**Screening crystals that contain gallium by mean nearest-neighbour distance**

The question was which of 9 crystals that contain gallium has a mean nearest-neighbour distance of 2.6164 Å, to within 0.0300 Å. I calculated the mean nearest-neighbour distance for one candidate at a time with PET-OMat-S in UPET 0.3.1.

The mean atomic mass of every candidate is already known and is listed below.

| candidate | structure | mean atomic mass (u) |
|---|---|---|
| Ga2O3 | C2/m | 37.49 |
| VGaO4 | C2/m | 30.78 |
| Al2Ga2PN3 | P3m1 | 33.30 |
| Ga3InSbN3 | Pmm2 | 60.97 |
| YGa3N4 | P3m1 | 44.26 |
| Ga2InBiAs2 | P3m1 | 102.18 |
| AlGaIn3As4P | Cm | 77.18 |
| LaGaSb2 | C222_1 | 113.04 |
| Ga10As4PN5 | Pm | 54.90 |

Among crystals that contain gallium, a higher mean atomic mass usually goes with a larger mean nearest-neighbour distance, at least in earlier results. That steered which candidates I picked.

The first candidate was VGaO4, with a mean nearest-neighbour distance of 1.8082 Å.

The value falls short, which calls for a higher mean atomic mass. Ga2InBiAs2, with 102.18 u, gave 2.6090 Å.

So this is the crystal in question, and the search ended after two runs.